ZrSi2Ge2SnN8 (Pm): which biaxial strain in the (010) plane gives an in-plane stress of 4.9 GPa, to within 0.9 GPa? Calculations with PBE in the unnamed code should answer this. The available settings are -3, -1.5, +1.5 and +3 %. No runs are possible between or beyond them.

Starting at −3 % gives −8.8 GPa. −1.5 % next, because the value is too low and more stretching needs more tensile stress. Result: −4.5 GPa.

The last two runs, joined by a straight line, meet the target at roughly +1.8 %. Using +1.5 %, the nearest available, gives 4.9 GPa. This is close enough to 4.9 GPa, so the search ends here, after three runs.